Tuning the lattice parameter a of TiO2 (C2/m) by pressure

The lattice parameter a of TiO2 (C2/m) is to reach 12.10 Å, within 0.01 Å, by a suitable choice of pressure. Calculations with r2SCAN in the unnamed code find it. Only the settings 0, 2, 4 and 6 GPa can be used for runs.

Start at 6 GPa: the result is 12.07 Å. With the value too low and given that pressure usually shortens the lattice parameters, the search moves to 2 GPa. Result: 12.15 Å. A linear estimate gives about 4.5 GPa. The nearest setting that can be run is 4 GPa. It gives 12.11 Å. The result meets the target 12.10 Å within the tolerance, so no further run is needed.